## Volume per atom of Al2AsP (P3m1) tuned by strain along [11-20] under uniaxial stress

Aim of this series: the strain along [11-20] under uniaxial stress giving Al2AsP (P3m1) a volume per atom of 22.214 Å³ within 0.008 Å³, found from runs with PET-OMat-S in UPET 0.3.1. Only the settings 0, +0.5, +1 and +1.5 % were available for runs.

Run 1 was made at 0 % and gave 22.165 Å³. Result too low. Because stretching a crystal usually gives it more volume, the search moved to +0.5 %, which returned 22.219 Å³.

This result was close enough to the target of 22.214 Å³, within the tolerance, and the search was finished. By interpolation between the runs, the setting for exactly 22.214 Å³ was about +0.454 %.